The question is which of 16 crystals that contain ruthenium has a linear thermal expansion coefficient at 300 K of 10.9 ×10⁻⁶/K, within 0.2 ×10⁻⁶/K. The linear thermal expansion coefficient at 300 K is calculated for one candidate at a time with PET-OMAD-S in UPET. Earlier calculations provide the shear modulus for all candidates, listed here.

| candidate | structure | shear modulus (GPa) |
|---|---|---|
| NiRu3 | P-6m2 | 142.9 |
| ScTi3Ru4 | Im-3m | 90.1 |
| Ti2RuMo | P4/mmm | 56.0 |
| TiRu6Mo | P4/mmm | 119.5 |
| Pd3Ru | Cu3Au type | 99.3 |
| Ga2IrRu | Heusler | 93.0 |
| AlRu | NiAs type | 54.7 |
| Al4RuOs | Cmmm | 111.3 |
| CaRu2Ge2 | I4/mmm | 51.3 |
| LuRu2Sn | Heusler | 77.0 |
| TiRu4Si3 | Im-3m | 127.1 |
| Ti2CuRu | P4/mmm | 65.3 |
| TiAlRu2 | Heusler | 96.4 |
| Sr2RuH6 | Fm-3m | 30.1 |
| LiIn2Ru | Heusler | 43.1 |
| HfRu | CsCl type | 98.3 |

Earlier results for crystals that contain ruthenium show that those with a higher shear modulus mostly have a smaller linear thermal expansion coefficient at 300 K. This guides the choice of the next candidate. Sr2RuH6 is calculated first and gives 17.1 ×10⁻⁶/K. Too high, so I pick Al4RuOs, whose shear modulus is higher at 111.3 GPa. Its result is 8.4 ×10⁻⁶/K. A linear estimate from the last two results gives a shear modulus of about 88.0 GPa. The closest remaining candidate is ScTi3Ru4 (90.1 GPa). Its result is 8.0 ×10⁻⁶/K. The result for ScTi3Ru4 goes against the guide, so shear modulus cannot be the only factor. The search continues from here. Since the value is too low, a lower shear modulus is needed. AlRu has 54.7 GPa and gives 8.5 ×10⁻⁶/K. Too low, so I pick LiIn2Ru, whose shear modulus is lower at 43.1 GPa. Its result is 12.9 ×10⁻⁶/K. A straight line through the last two results puts the target at a shear modulus of about 48.4 GPa. Of those left, CaRu2Ge2 comes nearest (51.3 GPa). It gives 10.8 ×10⁻⁶/K. This is the crystal that was looked for, so the search ends here.